### Finding the biaxial strain in the (010) plane that gives TaNbO5 (Pmn2_1) a chosen in-plane stress

The in-plane stress of TaNbO5 (Pmn2_1) is to be brought to 6.240 GPa, within 0.600 GPa, by a suitable choice of biaxial strain in the (010) plane. The calculations use PET-MAD-S 1.6+D3(BJ) in UPET. The choice is limited to -1.5, -0.75, +0.75 and +1.5 %, since these are the only settings at which runs can be made.

A first run is made at -0.75 %. It gives -3.035 GPa. It is known that more stretching needs more tensile stress. As the value obtained so far is too low, the search moves to +0.75 %, and the result there is 3.153 GPa. A straight line through the last two runs reaches the target at about +1.50 %. The nearest available setting is +1.5 %, which gives 6.144 GPa. This is within the tolerance of the target, so the search ends after three runs.